Which of 16 films with (100) faces has an electron affinity of 3.761 eV, within 0.080 eV? Runs with PBEsol in Quantum ESPRESSO test one candidate at a time.

Earlier calculations give the band gap of each candidate. The table lists them.

```
candidate        crystal structure    film  band gap (eV)
MgSiO3(100)                   C2/m   5.2 Å          2.964
Ag2GeS3(100)                Cmc2_1   5.8 Å          1.489
GaIn2P3(100)                 I-4m2   4.0 Å          1.468
ZnTl2GeSe4(100)              I-42m   7.9 Å          0.819
Cd3Hg2Te5(100)               I-4m2   6.9 Å          1.031
Mg2SiSnN4(100)                 I-4   4.7 Å          0.865
CoSbS(100)                  Pmn2_1   3.6 Å          0.253
Al2Ga3As5(100)               I-4m2   8.0 Å          0.953
Al3Sb2P(100)                Cmc2_1  12.5 Å          1.160
ZnCd4Se3S2(100)               Imm2   4.2 Å          2.065
Hf2N2O(100)                   C2/m  17.8 Å          1.952
AlGaInAs3(100)                Imm2   4.1 Å          1.420
AlPO4(100)                     I-4   5.1 Å          5.720
Sr2TiSnO6(100)                I4/m  11.2 Å          2.728
YSc4N5(100)                   I4/m   3.6 Å          1.006
HfO2(100)                 P4_2/nmc  10.7 Å          3.786
```

Earlier data on films with (100) faces: band gap and electron affinity mostly move in opposite directions. So a larger band gap points to a smaller electron affinity. This guides the selection.

The search starts with MgSiO3(100). Result: 3.416 eV. Below the target. Next candidate: ZnCd4Se3S2(100), with a smaller band gap of 2.065 eV. Result: 3.768 eV. This is the crystal we were looking for. No further candidate is needed.